Among crystals that contain antimony: a crystal with a specified maximum zone-centre phonon frequency without LO shift

Target: a maximum zone-centre phonon frequency without LO shift of 323.9 cm⁻¹, within 9.0 cm⁻¹, among 12 crystals that contain antimony. Each candidate is calculated in turn using PET-MAD-S 1.6+D3(BJ) in UPET. For each candidate, the bulk modulus from earlier calculations is as follows.

```
candidate     structure  bulk modulus (GPa)
BiSbS3              R3m                39.5
V2AuSbO7             C2                35.7
Bi2Sb4Te7Se2         Cm                29.1
AlGa4Sb5            R3m                51.6
InAlSb2           P-4m2                47.9
AlGa4Sb3AsP          Cm                59.9
CuBiSbCl           P3m1                34.3
Sb2S3              R-3m                40.8
BiSbS2I2         Pmc2_1                21.4
SbAsI6               R3                12.9
Al2Ga3InSb6          Cm                49.6
Sc2In2Sb3F3          C2                40.7
```

In crystals that contain antimony, as earlier results show, a higher maximum zone-centre phonon frequency without LO shift mostly accompanies a higher bulk modulus. The search uses this as a guide.

1. The search starts with CuBiSbCl, which gives 198.6 cm⁻¹.
2. Too low, so the search moves to a higher bulk modulus and takes Sb2S3, with 40.8 GPa. The result is 293.0 cm⁻¹.
3. That is too low. The next candidate has a higher bulk modulus: InAlSb2 (47.9 GPa), which gives 312.8 cm⁻¹.
4. A linear estimate from the last two results places the target near a bulk modulus of 51.9 GPa. The closest remaining candidate is AlGa4Sb5, at 51.6 GPa, which gives 325.7 cm⁻¹.

The search ends with this crystal, which meets the target after four runs.